The task is to set the strain along [001] under uniaxial stress so that the transverse strain of La3Al2FeO9 (P4/mmm) is 0.24 %, give or take 0.05 %. We use PET-OMat-S calculations in UPET 0.3.1. Only the following settings are possible for the runs: -2, -1, +1 and +2 %.

The first run is at +2 %. It gives -0.45 %.

It is known that a crystal that is stretched in one direction usually shrinks across it. The current value is too low, so the next setting was +1 %. This run gave -0.23 %.

A straight line through the last two runs reaches the target at about -1.1 %. The nearest setting we can use is -1 %. It gives 0.26 %.

So the target of 0.24 % is met within the tolerance. It took three runs.